The task is to find the thickness of a hydrogen-capped film with (111) faces at which the band gap of C (diamond) reaches 3.530 eV, within 0.020 eV. We answer this with HSE06 calculations in VASP 6.6.1. The relaxation of the structures was carried out with PBEsol, before the calculations reported here. The workflow can run calculations only at 6.2, 8.2, 10.3 and 12.3 Å.

The first run, at 6.2 Å, gives 3.651 eV.

The first run used the setting at one end of the available range, and its result was too high. That leaves only the settings on one side, so the workflow moves on to 10.3 Å, which gives 3.384 eV.

The target lies between the results at 6.2 Å and 10.3 Å, so the next run is at 8.2 Å, between the two. It gives 3.522 eV.

This meets the target within the tolerance, and the search is complete after three runs.